## Screening point defects in crystals that contain arsenic by change in volume per atom

Which of these 9 point defects in crystals that contain arsenic reaches a change in volume per atom of −1.237 %, to within 0.100 %? To find out, we run PBEsol calculations in GPAW, one crystal after another.

From earlier calculations, the distance to the site's neighbours of every candidate is already known:

| candidate | crystal structure | defect | mean distance to neighbours (Å) |
|---|---|---|---|
| Al3Ga2SbAs4 | R3m | Mg-doped, cell of 30 atoms | 2.6093 |
| Ga6SbAs5 | P3m1 | In-doped, cell of 36 atoms | 2.6110 |
| Ga2In2SbAs3 | R3m | Sn-doped, cell of 32 atoms | 2.6472 |
| Pd2As | P-62m | 16.7% Ge | 2.6111 |
| Na3AsS4 | I-43m | Si-doped, cell of 32 atoms | 2.1429 |
| Ga3AlAs4 | P3m1 | Bi-doped, cell of 32 atoms | 2.6289 |
| Ga3CuAs2Te2 | P-4m2 | S-doped, cell of 32 atoms | 2.4930 |
| AlIn2SbAs2 | Imm2 | Pb-doped, cell of 30 atoms | 2.7633 |
| GaIn2As3 | I-4m2 | 25% Cd | 2.5971 |

In earlier results for point defects in crystals that contain arsenic, the change in volume per atom was mostly larger where the distance to the site's neighbours was larger. We use that to pick the next candidate.

For Bi-doped Ga3AlAs4, the first candidate, we get 2.056 %. We need to come down, so we try Si-doped Na3AsS4, whose distance to the site's neighbours of 2.1429 Å is smaller. The calculation gives −1.211 %. The result lies within the tolerance, which makes this crystal the answer.